**Effect of share of Al replaced by Hf on the distance to the site's neighbours of AlNi (CsCl type)**

At which share of Al replaced by Hf does the distance to the site's neighbours of AlNi (CsCl type) equal 2.574 Å, within 0.005 Å? The question is answered by PBEsol calculations in the unnamed code. Runs are restricted to the settings 0, 3.12, 6.25 and 12.5 %.

Starting at 3.12 %, the calculation gives 2.549 Å. With the value too low and the trend unknown, the next run is placed at 0 %, giving 2.479 Å. The last step went the wrong way, so the next run is made on the other side, at 12.5 %. It gives 2.574 Å. This result lies within the tolerance, and the search ended.